This section determines the pressure that brings the volume per atom of ZnGeN2 (R3m) to 11.55 Å³ within 0.04 Å³. The calculations use PBEsol in GPAW. The calculations cover only the settings 0, 3, 6 and 12 GPa.

At 12 GPa, the starting point, the calculation yields 10.85 Å³. So far the value is too low. Given that pressure lowers the volume per atom, the search turns to 6 GPa, where the calculation yields 11.17 Å³. A straight line through the last two runs reaches the target at about -1.1 GPa. The nearest available setting is 0 GPa, and it gives 11.55 Å³. With this value inside the tolerance, the search stops. It takes three runs in all.